Ta (bcc): which strain along [110] under uniaxial stress gives a mean nearest-neighbour distance of 2.8710 Å, to within 0.0010 Å? Calculations with PBE in VASP 6.6.1 should answer this. The available settings are 0, +0.8, +1.6 and +2.4 %. No runs are possible between or beyond them.

Starting at 0 % gives 2.8741 Å.

An end setting was used first and its value is too high. Only one side is left to search, and +1.6 % comes next, with 2.8608 Å.

With the target between the values at 0 % and +1.6 %, the next run is at +0.8 %. That gives 2.8667 Å.

Search ended without a match. The target (2.8710 Å) falls between the results for 0 % and +0.8 %, which are adjacent settings, yet both are outside tolerance. 0 % comes nearest with 2.8741 Å. Linear interpolation puts the target at roughly +0.34 %.